Selection by density among crystals that contain phosphorus

Target: a density of 5.13 g/cm³ within 0.20 g/cm³, among 11 crystals that contain phosphorus. Each candidate is calculated in turn with optB86b-vdW in VASP.

The table gives the mean atomic mass, already known, for every candidate.

| candidate | structure | mean atomic mass (u) |
|---|---|---|
| AlBP2 | P-3m1 | 24.93 |
| B2PN | P-6m2 | 16.65 |
| In5As4P | I-4m2 | 90.48 |
| TaNb4P5 | C2/m | 70.74 |
| ReMoP2I2 | Pmc2_1 | 99.65 |
| Al3In3SbAs3P2 | P31m | 69.49 |
| MgSiAsP | I2_12_12_1 | 39.57 |
| Ga6SbAs3P2 | P3m1 | 68.90 |
| BaInP | I4_1md | 94.37 |
| AlGaIn2As3P | R3m | 72.76 |
| AlBPN | P-6m2 | 20.69 |

For crystals that contain phosphorus, earlier results link a higher mean atomic mass mostly to a higher density. The search uses this to choose candidates. Starting with MgSiAsP gives 2.95 g/cm³. Too low. Next is AlGaIn2As3P, whose mean atomic mass is higher at 72.76 u, giving 4.78 g/cm³. This is too low, so a crystal with a higher mean atomic mass comes next: In5As4P, with 90.48 u. It gives 5.30 g/cm³. With the result inside the tolerance of the target, this crystal is the one sought. The search took three runs.